On the pressure required for a given mean nearest-neighbour distance of ZnCd2F6 (Immm)

The question considered here is which pressure gives ZnCd2F6 (Immm) a mean nearest-neighbour distance of 2.206 Å, to within 0.003 Å. It is answered with rev-vdW-DF2 calculations carried out in VASP 6.6.1. The set of settings at which calculations were possible is limited to 0, 3, 6 and 12 GPa.

Calculated at 0 GPa, the value is 2.231 Å. Given that the present result is too high, and given that pressure usually brings the atoms closer together, the appropriate next setting is 3 GPa. It gives 2.213 Å. The last step moved the value in the right direction but not far enough, so the next calculation goes further, to 6 GPa. It gives 2.197 Å. The search ends without a suitable setting. Although 2.206 Å lies between the results for 3 GPa and 6 GPa, which are adjacent among the available settings, both fall outside the tolerance. Of these, 3 GPa comes closest, giving 2.213 Å, and a straight line between the two results would reach the target near 4.3 GPa.

A summary of all runs, in the sequence in which they were made, is provided below.

| pressure (GPa) | mean nearest-neighbour distance (Å) |
|---|---|
| 0 | 2.231 |
| 3 | 2.213 |
| 6 | 2.197 |